**How the pressure controls the mean nearest-neighbour distance of TiAlBi2O6 (P4/mmm)**

For TiAlBi2O6 (P4/mmm), the mean nearest-neighbour distance depends on the pressure. The aim is a mean nearest-neighbour distance of 2.060 Å, within 0.001 Å. We calculate it with PBEsol in SIESTA. The choice of setting is limited. A run can be made at 0, 1.5, 3 and 6 GPa only.

A first calculation at 0 GPa yields 2.062 Å. So far the result is too high. It is known that pressure usually brings the atoms closer together. The search therefore moves to 3 GPa. The value there is 2.052 Å. The target is enclosed by the runs at 0 GPa and 3 GPa. We therefore try 1.5 GPa, between them, and obtain 2.057 Å. The settings 0 GPa and 1.5 GPa are neighbours, and the target of 2.060 Å lies between their results. Neither result is within the tolerance. The closest is 0 GPa, with 2.062 Å. A straight line between the two results reaches the target at about 0.6 GPa.